Which of 9 crystals of space group P-3m1 that contain hydrogen has a minimum direct gap of 3.590 eV, within 0.200 eV? We answer this one candidate at a time. Each calculation uses rev-vdW-DF2 in VASP. Earlier calculations give the volume per atom of each candidate. The table lists these values.

<table>
<tr><th>candidate</th><th>volume per atom (Å³)</th></tr>
<tr><td>MgGa2H8</td><td>12.523</td></tr>
<tr><td>Cd3H4O5</td><td>10.809</td></tr>
<tr><td>GeH</td><td>17.717</td></tr>
<tr><td>Si3H</td><td>18.096</td></tr>
<tr><td>MgB2H8</td><td>9.059</td></tr>
<tr><td>SiH</td><td>16.151</td></tr>
<tr><td>MgAl2H8</td><td>12.464</td></tr>
<tr><td>CaH2O2</td><td>10.706</td></tr>
<tr><td>MgIn2H8</td><td>14.713</td></tr>
</table>

Earlier results for crystals of space group P-3m1 that contain hydrogen show a pattern. Those with a larger volume per atom mostly have a smaller minimum direct gap. This guides the choice.

The first calculation is for Si3H. It yields 1.368 eV.

The value falls short of the target. We pick a smaller volume per atom. MgIn2H8 has 14.713 Å³ and yields 3.475 eV.

The result meets 3.590 eV. So this crystal is the answer.